We search 13 crystals of space group C2 for a density of 3.799 g/cm³, allowing a deviation of 0.090 g/cm³. The calculations, one candidate at a time, use PET-OMAD-S+D3(BJ) in UPET.

For each candidate we already know the mean atomic mass, as listed below.

```
candidate       mean atomic mass (u)
Zn2Cd2Te3Se                   102.17
Al2In2S5O                      45.99
MgZn3Si2Sn2N8                  39.13
Ga2Cu2SeS3                     55.21
Zn6TeSe3S2                     68.41
AlGa3In2Sb2As4                 84.08
Zr3Si3N8                       33.57
TeSeO6                         37.82
YScSi2O7                       27.46
GaB5Sb3N3                      44.26
Ta2ZnO6                        58.14
Al3InAs2N2                     46.70
Al3InAs2P2                     50.94
```

The choice of candidates is guided by earlier results for crystals of space group C2, in which a higher mean atomic mass mostly comes with a higher density. The calculation for Zn2Cd2Te3Se, our first candidate, yields 5.990 g/cm³. Since we are above the target, the next candidate should have a lower mean atomic mass. We choose Ta2ZnO6, whose mean atomic mass is 58.14 u, and get 8.011 g/cm³. Against our expectation, the result for Ta2ZnO6 moved away from the target, a reminder that the mean atomic mass is only a rough guide. The search continues. Because the value is above the target, we look for a lower mean atomic mass and take YScSi2O7 (27.46 u). Its result is 3.826 g/cm³. This crystal is therefore the one we were looking for, and the search ends here.